The target is a strain normal to the plane of -1.853 % for ReMo2 (Fmmm), with a tolerance of 0.200 %, and the setting to be varied is the biaxial strain in the (001) plane. The calculations are done with PET-OMat-S in UPET. For this question, the available settings are -2, -1, +1 and +2 %. Runs at any setting in between cannot be made.

At +1 %, the first run gives a value of -0.978 %. A crystal that is stretched in a plane usually gets thinner across it, as is known from physics. With the current value too high, this fixes the side on which the next setting lies, and +2 % was therefore run. Its result was -1.924 %. With this result the target of -1.853 % is met within the tolerance, and the search ends.